# Finding the strain along [11-20] under uniaxial stress that gives TiW2MoS8 (P3m1) the wanted volume per atom

Target for TiW2MoS8 (P3m1): a volume per atom of 17.36 Å³, within 0.03 Å³. I change the strain along [11-20] under uniaxial stress and calculate each setting with PBE+D3(BJ) in VASP. For this, I am restricted to runs at -3, -1.5, 0, +1.5 and +3 %.

Run 1 at -3 %: 17.20 Å³.

So far the result is too low. I know that stretching a crystal usually gives it more volume, so the next setting to try was -1.5 %. It gave 17.37 Å³.

Good enough: the result is within tolerance, and I made two runs in total.

Between the runs, an interpolation puts exactly 17.36 Å³ at about -1.59 %.